Which of 12 crystals of two elements has a minimum direct gap of 10.83 eV, within 0.20 eV? To answer this, we calculate the minimum direct gap of one candidate after another with HSE06 in VASP 6.6.1. The volume per atom of each candidate is known from earlier calculations and is listed in the following table.

| candidate | volume per atom (Å³) |
|---|---|
| Cu3P (ReO3 type) | 21.285 |
| CdO (wurtzite) | 16.497 |
| BaO (rock salt) | 21.138 |
| GaP (zinc blende) | 20.342 |
| SnO2 (fluorite) | 10.756 |
| SrO (rock salt) | 17.233 |
| CaO (rock salt) | 13.892 |
| TlCl (rock salt) | 34.528 |
| GeTe2 (P4_12_12) | 35.197 |
| MgO (wurtzite) | 11.787 |
| BeO (rock salt) | 5.874 |
| MgTe (P4_2/mnm) | 35.169 |

Earlier results for crystals of two elements show that those with a larger volume per atom mostly have a smaller minimum direct gap. This guides the choice of the next candidate.

The first calculation, for BaO, yields a minimum direct gap of 3.33 eV. As the result is too low, we proceed to SnO2, whose volume per atom of 10.756 Å³ is smaller. The calculation gives 3.30 eV. Contrary to the guide, the value for SnO2 departs from the target. The volume per atom does not account for everything, and the search is continued. As the result is too low, we proceed to BeO, whose volume per atom of 5.874 Å³ is smaller. The calculation gives 10.80 eV. The result matches the target of 10.83 eV within the tolerance, so this is the crystal we were looking for.